This study searches among 13 crystals that contain niobium for one with a density of states near the Fermi level of 0.131 states/eV per atom, to within 0.020 states/eV per atom, calculating candidates one by one with rev-vdW-DF2 in VASP 6.6.1. Structural relaxation was carried out in advance with PBE+D3(BJ), and the values were calculated for those structures.

The following table lists the candidates together with their known mean atomic mass.

<table>
<tr><th>candidate</th><th>structure</th><th>mean atomic mass (u)</th></tr>
<tr><td>NbMoS4</td><td>P-6m2</td><td>53</td></tr>
<tr><td>NbSe2</td><td>P6_3/mmc</td><td>84</td></tr>
<tr><td>NbSeS</td><td>R3m</td><td>68</td></tr>
<tr><td>NbWSe2S2</td><td>P-6m2</td><td>83</td></tr>
<tr><td>NbReSeS3</td><td>P3m1</td><td>76</td></tr>
<tr><td>NbWMoS6</td><td>Cm</td><td>63</td></tr>
<tr><td>NbS2</td><td>R3m</td><td>52</td></tr>
<tr><td>ScNbS4</td><td>P2/m</td><td>44</td></tr>
<tr><td>NbVSnS6</td><td>Cm</td><td>51</td></tr>
<tr><td>NbMoSeS3</td><td>P3m1</td><td>61</td></tr>
<tr><td>Nb2TeSeS2</td><td>P3m1</td><td>76</td></tr>
<tr><td>NbReTe2S2</td><td>P-6m2</td><td>100</td></tr>
<tr><td>NbPCl</td><td>P-6m2</td><td>53</td></tr>
</table>

The search is guided by a trend seen in earlier results for crystals that contain niobium, where a higher mean atomic mass mostly comes with a higher density of states near the Fermi level.

We begin with NbSeS, for which the calculation gives 0.893 states/eV per atom. The value is above the target. The next candidate therefore has a lower mean atomic mass: ScNbS4, at 44 u, gives 0.142 states/eV per atom. The result falls within the tolerance, so this crystal is the one sought, found after two runs.